This record addresses the following question: which of 8 crystals of space group P3m1 has a volume per atom of 15.572 Å³, within 0.600 Å³? The volume per atom is calculated for one candidate at a time with r2SCAN in VASP.

Listed below is the mean atomic mass of each candidate, which is known beforehand.

```
candidate   mean atomic mass (u)
MgTiN2                        25
Si3Sn4C                       71
Ca2Mg4Bi3P                    84
Cd3Se2S                       88
Zn3Te2Se                      88
LaAgSO                        74
Hg3TeSe2                     148
TiTaC                         80
```

For crystals of space group P3m1, earlier results indicate that mean atomic mass and volume per atom mostly rise together. Candidates with a higher mean atomic mass are therefore expected to have a larger volume per atom.

Zn3Te2Se is taken first. Its volume per atom comes out as 26.579 Å³.

The value is above the target. Next comes a crystal with a lower mean atomic mass: MgTiN2, at 25 u. Its result is 10.904 Å³.

This result is too low. A crystal with a higher mean atomic mass is therefore next. This is Si3Sn4C, with a mean atomic mass of 71 u. It gives 24.722 Å³.

After three runs, the search is complete and has not found the wanted crystal. The interval from 25 u to 71 u is where its mean atomic mass is expected to lie, judging by the results so far and the search rule, yet no remaining candidate falls inside it. The value closest to the aim of 15.572 Å³ was 10.904 Å³, obtained for MgTiN2.